Using optPBE-vdW in VASP, we will calculate the band gap of 8 crystals that contain strontium one by one until we find one at 2.531 eV, allowing a deviation of 0.070 eV.

From earlier calculations we already know the formation energy of each candidate. The table lists them.

| candidate | structure | formation energy (eV/atom) |
|---|---|---|
| Ba3SrCu4O8 | Cm | −1.89 |
| SrSiO3 | cubic perovskite | −2.93 |
| SrAuO2 | P4/mmm | −1.64 |
| SrCa2Te3 | C2/m | −1.76 |
| SrCuO2 | P4/mmm | −1.95 |
| Sr2ScBiO6 | R-3 | −2.67 |
| SrCa2Te3 | C2/c | −1.76 |
| SrAgO2 | P4/mmm | −1.71 |

For crystals that contain strontium, earlier results show a common pattern: when the formation energy is higher, the band gap is mostly smaller. Let's use that to pick candidates.

We begin with SrCa2Te3 (C2/c). Its calculated band gap is 1.705 eV.

This is too low, so a crystal with a lower formation energy is taken next: SrCuO2, with −1.95 eV/atom. It gives 0.000 eV.

Contrary to expectation, SrCuO2 moved the result away from the target. The formation energy alone does not decide the outcome, and the search goes on. Because the result is too low, we choose SrSiO3, whose formation energy of −2.93 eV/atom is lower. Its result is 2.485 eV.

That value is close enough to the target of 2.531 eV, and this crystal is the one the search was after. It took three runs.